Which share of Zr replaced by Hf gives ZrInC2 (P2/m) the lattice parameter b we want?

I want the lattice parameter b of ZrInC2 (P2/m) to come to 3.3887 Å, within 0.0010 Å, and I search for the share of Zr replaced by Hf that achieves this with PBEsol calculations in GPAW. I can only run the calculations at 0, 33.3, 66.7 and 100 %, so the answer must be picked from these settings.

I start at 66.7 % and get 3.3727 Å.

This is too low, and one run does not tell me which way to go. So I make a second run at 0 %, which gives 3.3893 Å. This is within the tolerance of the target, so I stop here after two runs.